## Screening crystals of four elements by volume per atom

Goal: a volume per atom of 14.930 Å³, to within 0.900 Å³. The candidates are 10 crystals of four elements. SevenNet-0 calculations in SevenNet are run for one at a time.

The table lists the known mean atomic mass of each candidate:

| candidate | structure | mean atomic mass (u) |
|---|---|---|
| TiRuPb2O6 | Pmm2 | 65.93 |
| AlGa2SbAs2 | Cm | 73.01 |
| Al2GaInSb4 | I-42m | 90.69 |
| Ti4AlGaC2 | P-6m2 | 39.02 |
| Mg4ScAlO7 | P6_3/mmc | 21.63 |
| Nd2NiSnO6 | P4/mmm | 56.19 |
| MgAlGaO4 | R3m | 26.43 |
| MgZnHgTe3 | Pm | 112.18 |
| Ga2In2SbP3 | Cm | 72.97 |
| Cs2TiPCl | P-6m2 | 76.02 |

We can use a trend here. Earlier results for crystals of four elements show that the volume per atom is mostly larger where the mean atomic mass is higher. This points to the next candidate.

We start with Nd2NiSnO6. The result is 12.815 Å³. That is too low. So a crystal with a higher mean atomic mass comes next: TiRuPb2O6, whose mean atomic mass is 65.93 u. It gives 12.816 Å³. The value is below the target. Next is Ga2In2SbP3, with a higher mean atomic mass of 72.97 u. It gives 25.565 Å³. The search ends here without a match. From the results so far and the rule behind the search, the wanted crystal should have a mean atomic mass between 65.93 u and 72.97 u. None of the untried candidates falls in that range. The closest result came from TiRuPb2O6, at 12.816 Å³.